### Finding the biaxial strain in the (100) plane at which Cd2Sn4Se3S3 (P2/m) reaches a given density

The task is to determine at which biaxial strain in the (100) plane the density of Cd2Sn4Se3S3 (P2/m) comes to 5.87 g/cm³ within 0.01 g/cm³. Each run is a PBEsol calculation in VASP. In this exercise the calculations can be carried out only at the settings 0, +1, +2 and +3 %, so the answer must be chosen from among these values.

The first run, at +2 %, gives 5.89 g/cm³.

At this stage the value is too high. It is known that stretching a crystal usually lowers its density, and so the setting +3 % should bring the value closer to the target. The run gives 5.83 g/cm³.

The search therefore ends without a setting that satisfies the tolerance. Between the neighbouring settings +2 % and +3 % the result passes through the target of 5.87 g/cm³, but neither run lands close enough to it. The best we can offer is +2 %, with 5.89 g/cm³. Interpolating linearly between the two results, we would expect to reach the target at about +2.3 %.